### Finding the pressure that gives GeO2 (rutile) a chosen band gap

We want the pressure at which GeO2 (rutile) has a band gap of 1.59 eV, with a tolerance of 0.03 eV. Each run is a PBE+D3 calculation in CP2K. Runs can be done at 0, 2.5, 5, 7.5 and 10 GPa, and at no other setting.

Run 1 is at 0 GPa and gives 1.06 eV. The result of the first run, made at the edge of the range of settings, was below the target. This leaves settings on one side only. Of these, 5 GPa is run next, with the result 1.32 eV. The linear estimate from the last two runs is about 10.2 GPa. At 10 GPa, the nearest available setting, the result is 1.57 eV. No further runs are needed, because this value is within the tolerance. In total, the search took three runs.